# Screening of crystals of space group P3m1 that contain boron for maximum zone-centre phonon frequency without LO shift

The search seeks, among 13 crystals of space group P3m1 that contain boron, one with a maximum zone-centre phonon frequency without LO shift of 683.5 cm⁻¹ to within 10.0 cm⁻¹, calculating each candidate in turn with PET-MAD-S 1.6 in UPET.

Earlier calculations give the following bulk moduli for the candidates.

| candidate | bulk modulus (GPa) |
|---|---|
| AlGaBSb3 | 60.06 |
| Al2GaBAs4 | 77.97 |
| GaBN2 | 256.18 |
| AlGaBAs3 | 80.84 |
| Ga2BSb2As | 65.65 |
| WMoSiB | 236.44 |
| Ga3In2BSb6 | 48.91 |
| B4Sb2AsP | 127.59 |
| B3SbAsP | 134.61 |
| AlGaBP3 | 97.82 |
| GaBSbN | 99.32 |
| GaBSbP | 88.66 |
| TiNbB | 141.71 |

Candidates are selected according to a trend among crystals of space group P3m1 that contain boron: earlier results show that a higher bulk modulus mostly goes with a higher maximum zone-centre phonon frequency without LO shift. The first candidate, GaBN2, gives a maximum zone-centre phonon frequency without LO shift of 1069.7 cm⁻¹. Too high, so the search turns to a lower bulk modulus, choosing AlGaBAs3 (80.84 GPa), which gives 620.8 cm⁻¹. A straight line through the last two results puts the target at a bulk modulus of about 105.33 GPa. Of those left, GaBSbN comes nearest (99.32 GPa) and gives 840.9 cm⁻¹. The last two results, joined by a straight line, point to a bulk modulus near 86.10 GPa. Among those left, GaBSbP at 88.66 GPa is closest, and it gives 673.6 cm⁻¹. It is thus the crystal sought, found after four runs.